At which strain along [010] under uniaxial stress does the density of In5AsP4 (Imm2) reach 4.814 g/cm³, within 0.007 g/cm³? Calculations with PBE in VASP answer the question. Calculations are available only at -3, -1.5, 0, +1.5 and +3 %.

The calculation at 0 %, the first in the series, gives 4.745 g/cm³. The value found up to this point is too low. Stretching a crystal usually lowers its density, so the search moves to −1.5 %, where the result is 4.779 g/cm³. A straight line through the last two runs reaches the target at about −3.0 %. The nearest available setting is −3 %, which gives 4.816 g/cm³. Since the value is now within the tolerance, no further runs are needed. The search took three runs in all.

The table below lists all of these runs in the order in which they were made.

| strain (%) | density (g/cm³) |
|---|---|
| 0 | 4.745 |
| −1.5 | 4.779 |
| −3 | 4.816 |